Search among crystals of space group P-6m2 for a target Young's modulus

Among 11 crystals of space group P-6m2, one with a Young's modulus of 395 GPa, within 5 GPa, is sought. The Young's modulus is calculated for one candidate after another with SevenNet-l3i5 in SevenNet. Values of the volume per atom, obtained in earlier calculations, are given for each candidate in the following table.

```
candidate    volume per atom (Å³)
Ti6GaSn                     17.23
AlGaIn2Se6                  25.61
TiPd4Ge                     15.35
Ta2Mo3C5                    10.79
Na2MnZnO4                   13.33
GaFe6Sn                     13.09
AgAu2Pd                     17.43
TiTaCo6                     11.87
Sc2Co2N3Cl3                 15.76
FeNi2Pt                     12.59
HfPd4Ge                     16.20
```

Among crystals of space group P-6m2, a lower Young's modulus is mostly seen where the volume per atom is larger, according to earlier results. This guides the selection.

As the first candidate, TiTaCo6 is calculated, and its Young's modulus comes out as 156 GPa. This is too low, so a crystal with a smaller volume per atom is taken next: Ta2Mo3C5, with 10.79 Å³. It gives 398 GPa. The crystal sought is thus found after two runs.